At which biaxial strain in the (010) plane does the volume per atom of Si3SnO8 (Immm) reach 9.649 Å³, within 0.040 Å³? Calculations with MACE-MPA-0 in MACE are used to find out. No setting other than -3, -1.5, 0, +1.5 and +3 % is available for a run.

At 0 %, the starting point, the result is 9.204 Å³. The value so far is too low. Since stretching a crystal usually gives it more volume, the next setting is +1.5 %. It gives 9.421 Å³. A linear estimate from the last two results puts the target near +3.1 %. The closest setting available, +3 %, gives 9.639 Å³. With the target at 9.649 Å³, the result falls within the tolerance. The search therefore stops.